# Which biaxial strain in the (100) plane gives ZrHfO4 (Pc) the right effective electron mass

We want to find the biaxial strain in the (100) plane at which ZrHfO4 (Pc) has an effective electron mass of 1.8 mₑ, give or take 0.1 mₑ. To get there, we run LDA in VASP. The runs are limited to -2, 0, +1 and +2 %, with nothing in between.

At +1 %, the result is 1.2 mₑ.

That's too low, and from one run we can't tell which way to go, so we try 0 %. It gives 1.3 mₑ.

The last step helped but fell short. Going on to -2 %, we get 1.7 mₑ.

That lands inside the tolerance around the target of 1.8 mₑ, so we stop.